Among 8 crystals of 5 elements, I look for a Debye temperature of 327.23 K within 8.00 K. Each candidate is calculated in turn with PET-OMat-S in UPET.

For each candidate, earlier calculations provide the mean nearest-neighbour distance, which I list below.

| candidate | mean nearest-neighbour distance (Å) |
|---|---|
| AlGaIn2As2P2 (Pmm2) | 2.479 |
| ScAlGa2In2N6 (Cm) | 2.004 |
| Zn3Si2GeC3S3 (P31m) | 2.059 |
| CdCo2Sb2P6O24 (R-3) | 1.615 |
| Sc2TaNbRu4Si4 (Pm) | 2.533 |
| In2CdSnAs2P2 (Fmm2) | 2.599 |
| MgZn3Ge2Sn2N8 (P1) | 1.971 |
| Al5CoNiPt2Ru (Amm2) | 2.544 |

Among crystals of 5 elements, a larger mean nearest-neighbour distance has mostly gone with a lower Debye temperature in earlier results, and I rely on this to choose among the candidates. For the first candidate, In2CdSnAs2P2, the calculation gives 255.38 K. The value lies below the target, so I select AlGaIn2As2P2, with a smaller mean nearest-neighbour distance of 2.479 Å. I find 311.73 K. The result falls short of the target. I therefore choose Zn3Si2GeC3S3, whose mean nearest-neighbour distance is smaller at 2.059 Å, and obtain 555.90 K. I stopped the search once no untried candidate remained with mean nearest-neighbour distance between 2.059 Å and 2.479 Å, the range implied by my results and by the search rule. In total I made three runs. The closest I came was AlGaIn2As2P2's 311.73 K.